Adjusting the pressure to set the maximum zone-centre phonon frequency without LO shift of Li2TaNbO6 (R3)

Using PBEsol in the unnamed plane-wave code, we look for the pressure that gives Li2TaNbO6 (R3) a maximum zone-centre phonon frequency without LO shift of 907.43 cm⁻¹, within 1.00 cm⁻¹. Calculations are available only at the following settings: 0, 2, 4, 6 and 8 GPa.

We begin at 0 GPa and obtain 889.08 cm⁻¹. The first run used a setting at one end of the available range, and its value came out too low. Only the settings on one side of it therefore remain, and the next is 2 GPa, which gives 895.29 cm⁻¹. A straight line through the last two points meets the target at about 5.9 GPa. The nearest available setting, 6 GPa, yields 906.95 cm⁻¹. The result meets the target of 907.43 cm⁻¹ within the tolerance, which ends the search after three runs.